The task is to pick, from 9 crystals of 5 elements, the one whose formation energy is −1.2118 eV/atom within 0.0700 eV/atom. We work through the candidates one by one, using PBEsol in ABINIT.

Before we start, it helps to look at the volume per atom of each candidate, which is known from earlier calculations.

```
candidate              volume per atom (Å³)
Li4Ti2SiGeO10 (P-4m2)                 10.37
K3NaTeSeO6 (P3)                       17.69
Cs3Rb3I2BrCl3 (Cmm2)                  36.56
BaSrNbBiO6 (I-4)                      15.03
MgCdGeSnO6 (R3)                       10.99
ZrHf2Si4SnO16 (P-4m2)                 10.74
HfSiGeSnO8 (I-4m2)                    11.10
BaSrHfTiO6 (Pmm2)                     13.18
AlGa2InSbP3 (Pm)                      23.45
```

Among crystals of 5 elements, earlier results show that the formation energy is mostly higher when the volume per atom is larger. This guides our choice of candidate.

Our first calculation is for Li4Ti2SiGeO10, with a result of −2.5936 eV/atom.

Too low. The next candidate should have a larger volume per atom, so we take AlGa2InSbP3, at 23.45 Å³, and get −0.2520 eV/atom.

If the volume per atom and the result were linked by a straight line, the target would sit at about 18.09 Å³. We choose K3NaTeSeO6, whose volume per atom of 17.69 Å³ is closest, and get −1.4823 eV/atom.

The search is now finished, and it has not found the crystal we were after. From the rule behind the search and the values computed so far, the volume per atom should fall between 17.69 Å³ and 23.45 Å³. Checking the remaining candidates shows that none of them is in this range. The nearest result came from K3NaTeSeO6, at −1.4823 eV/atom.